# The mean nearest-neighbour distance of crystals of space group P4/mmm and a search for a target value

Using PBE in VASP 6.6.1, I calculate the mean nearest-neighbour distance of one candidate at a time until one of 9 crystals of space group P4/mmm reaches 2.210 Å, within 0.020 Å.

I do not need to calculate the mean atomic mass. It is known for all candidates and listed here.

```
candidate  mean atomic mass (u)
Sr2VSbO6                  44.39
Ga4AgPt                   96.97
Zr2CuOs                  109.06
Mg4As2S                   39.87
TaCo6Mo                   78.81
TaCo2Rh                  100.43
Ta2NbVC4                  69.22
MoSO6                     28.00
ScFe2CuS4                 43.55
```

For crystals of space group P4/mmm, earlier results suggest that the mean nearest-neighbour distance is mostly larger where the mean atomic mass is higher. I let this guide the search. My first calculation is for TaCo6Mo, and it gives 2.521 Å. Too high, so the next candidate should have a lower mean atomic mass. I pick Sr2VSbO6, with 44.39 u, which gives 2.156 Å. That is too low, so I turn to a crystal with a higher mean atomic mass: Ta2NbVC4, whose mean atomic mass is 69.22 u. It gives 2.210 Å. This crystal meets the requirement, so no further candidates need to be checked.